Which of 8 crystals with the rock-salt structure reaches an effective electron mass of 0.393 mₑ, within 0.010 mₑ? To answer this, the effective electron mass is computed with WC in Elk for one candidate at a time. Structural relaxation was carried out earlier with PBEsol, and the relaxed structures served as input for these calculations. Each candidate's band gap has been calculated before, and the table below summarizes these results.

| candidate | band gap (eV) |
|---|---|
| LiCl | 6.34 |
| PbTe | 0.64 |
| LiF | 9.12 |
| SrTe | 1.56 |
| RbF | 5.73 |
| CaS | 2.15 |
| BaSe | 1.86 |
| AgBr | 0.47 |

The choice is guided by earlier results for crystals with the rock-salt structure, where the effective electron mass is mostly larger when the band gap is larger.

1. The first calculation, for LiF, yields 0.886 mₑ.
2. This is too high, so the next candidate should have a smaller band gap. The choice is CaS, whose band gap is 2.15 eV, and it gives 0.396 mₑ.

The result matches the target of 0.393 mₑ within the tolerance, so the search stops with this crystal.